# Finding the strain along [010] under uniaxial stress at which TiCoSi (Pnma) reaches a set mean nearest-neighbour distance

Goal: the strain along [010] under uniaxial stress at which the mean nearest-neighbour distance of TiCoSi (Pnma) reaches 2.3730 Å, within 0.0020 Å. Calculations use PET-MAD-S 1.6 in UPET. The available settings are -3, -1.5, 0, +1.5 and +3 %. No others can be run.

The first run is at +3 %. It gives 2.3901 Å. Stretching a crystal usually moves its atoms apart. The value so far is too high. So +1.5 % is tried next. It gives 2.3880 Å.

The change was in the right direction. A further step to 0 % gives 2.3783 Å. The last two points on a straight line give about −0.8 % for the target. The run goes to −1.5 %, the nearest option, and gives 2.3695 Å. No setting reaches the target of 2.3730 Å. The neighbouring settings −1.5 % and 0 % give results on either side of it. Neither result is within the tolerance. The closer one is −1.5 %, with 2.3695 Å. A straight line between the two results reaches the target at about −0.9 %.